## Screening of crystals that contain aluminium for a target minimum direct gap

Among 13 crystals that contain aluminium, a crystal with a minimum direct gap of 0.622 eV within 0.100 eV is sought. The minimum direct gap is calculated for one candidate at a time, with PBE+D3(BJ) in CP2K. Structural relaxation had been carried out separately, with PBE, prior to these calculations.

For every candidate, the mean atomic mass is available in advance, as listed here.

\begin{tabular}{lrr}
\hline
candidate & structure & mean atomic mass (u) \\
\hline
Al2Ga3As3P2 & R3m & 54.98 \\
GaAlP2 & Cm & 39.66 \\
LaLuAl2O6 & Pmma & 46.38 \\
Al3Ga2As2P3 & R3m & 46.32 \\
Al4Sb2AsP & P-42m & 57.17 \\
Al5InP6 & Cm & 36.30 \\
LiAlO2 & R-3m & 16.48 \\
AlGa2N3 & P3m1 & 34.74 \\
Al2GaInN4 & Cm & 36.82 \\
Al2AsP & R3m & 39.96 \\
Al5Sb2P3 & R3m & 47.14 \\
AlGa2P3 & P3m1 & 43.23 \\
AlGaO3 & Cm & 28.94 \\
\hline
\end{tabular}

Earlier results for crystals that contain aluminium show that those with a higher mean atomic mass mostly have a smaller minimum direct gap. For crystals that contain aluminium, this is used to guide the choice. For AlGa2N3, the first candidate, a minimum direct gap of 2.192 eV is obtained. A higher mean atomic mass is sought because the last value is too high. The candidate Al3Ga2As2P3 (46.32 u) is taken and gives 1.187 eV. From a straight line through the two most recent points, a mean atomic mass of about 52.83 u is expected to meet the target. Among those left, Al2Ga3As3P2 (54.98 u) is nearest, and its result is 0.877 eV. With the result too high, Al4Sb2AsP is calculated next, as its mean atomic mass of 57.17 u is higher. The value obtained is 0.652 eV. This crystal is therefore the one sought, and the search ends after four runs.